The goal is a density of 6.137 g/cm³ for Li2HfWO6 (C2), within 0.010 g/cm³. We look for the strain along [001] under uniaxial stress that gives it. The runs use PBE in VASP 6.6.1. There are runs at -1.6, -0.8, 0, +0.8 and +1.6 %. Those are the only settings we can use.

First try: 0 %. That gives 6.220 g/cm³. Right now we are too high. From physics, stretching a crystal usually lowers its density. So the next run should use +1.6 %. That run gives 6.114 g/cm³.

The target lies between the results at 0 % and +1.6 %. So we try +0.8 %, which is in between. It gives 6.168 g/cm³. So no available setting meets the target of 6.137 g/cm³. The neighbours +0.8 % and +1.6 % bracket it. Both results miss the tolerance. The nearer one is +1.6 %, giving 6.114 g/cm³. A linear estimate puts the target at about +1.26 %.